## Matching a required band gap among films that contain oxygen

Of 12 films that contain oxygen, one is sought whose band gap comes to 2.772 eV, within 0.200 eV. Each candidate is calculated in turn with r2SCAN in the unnamed plane-wave code. Earlier calculations give the mean nearest-neighbour distance of each candidate:

| candidate | crystal structure | film | mean nearest-neighbour distance (Å) |
|---|---|---|---|
| Li2O(010) | Pnma | 4.6 Å | 1.817 |
| CaWO4(101) | I4_1/a | 4.7 Å | 1.852 |
| Ba3ZnN2O(110) | P4/mmm | 5.7 Å | 2.236 |
| BaSrCu2O3(100) | – | 13 Å, Sr at the surface | 1.967 |
| KCaCO3F(11-20) | P-6m2 | 10.3 Å | 1.766 |
| CaSO4(001) | Cmcm | 10.5 Å | 1.618 |
| Zr2Ge4SeO11(10-11) | – | 12 Å, Se at the surface | 1.898 |
| Sc6In2O(111) | Fm-3m | 5.1 Å | 2.436 |
| ZrGeO4(010) | Cmmm | 13.5 Å | 1.921 |
| TaGaO4(010) | P2/c | 16.7 Å | 1.904 |
| Cu2O(111) | Pn-3m | 12.2 Å | 1.833 |
| YNbO4(010) | C2/c | 16.4 Å | 1.937 |

Among films that contain oxygen, a larger mean nearest-neighbour distance has mostly gone with a smaller band gap in earlier results, and the search uses this as a guide. Starting with Sc6In2O(111), the result is 0.000 eV. This is too low, so the next candidate has a smaller mean nearest-neighbour distance: Ba3ZnN2O(110), at 2.236 Å. It gives 0.927 eV. A linear estimate from the last two results points to a mean nearest-neighbour distance of about 1.838 Å. The closest remaining candidate is Cu2O(111), at 1.833 Å, which gives 0.668 eV. The result for Cu2O(111) moved away from the target, against the rule of thumb, so the mean nearest-neighbour distance is not all that counts. To raise the result, a crystal with a smaller mean nearest-neighbour distance is taken: CaSO4(001) (1.618 Å). Its result is 6.320 eV. By a linear estimate, the target lies at a mean nearest-neighbour distance of about 1.753 Å. The next candidate is KCaCO3F(11-20), nearest at 1.766 Å, with a result of 4.708 eV. Too high, so the search moves to a larger mean nearest-neighbour distance. The choice is Li2O(010), with 1.817 Å, which gives 2.876 eV. The result lies within the tolerance, so this crystal is the one sought. The search took six runs.